Question: which of 11 films with (110) faces that contain selenium has an electron affinity of 4.145 eV, within 0.100 eV? The electron affinity is calculated with PBE in VASP, one candidate at a time.

For each candidate, the band gap from earlier calculations is as follows.

```
candidate       crystal structure                     film  band gap (eV)
Na2Se(110)           antifluorite                   19.3 Å            1.9
SiSe2(110)                  I-42d                    6.3 Å            1.8
CdSe(110)             zinc blende                    4.4 Å            1.9
Y2Si2SeO6(110)                  –  11 Å, Se at the surface            3.9
MgSe(110)               rock salt                    7.8 Å            1.3
CaSeO3(110)                  Pnma                    7.8 Å            4.1
TiSnSe4(110)                 Imma                   10.6 Å            0.5
HgSe(110)             zinc blende                    8.9 Å            0.6
Pb3SeS2(110)               I4/mmm                    6.1 Å            1.4
CuSe2(110)                   Pa-3                    4.4 Å            0.3
ZnSe(110)             zinc blende                   18.3 Å            1.5
```

Among films with (110) faces that contain selenium, a larger band gap mostly goes with a smaller electron affinity, according to earlier results. The choice of the next candidate follows this trend. CdSe(110) is taken first. Result: 3.891 eV. This is too low, so a crystal with a smaller band gap is next: ZnSe(110), with a band gap of 1.5 eV. It gives 4.191 eV. This meets the target within the tolerance, and the search among the crystals ends here.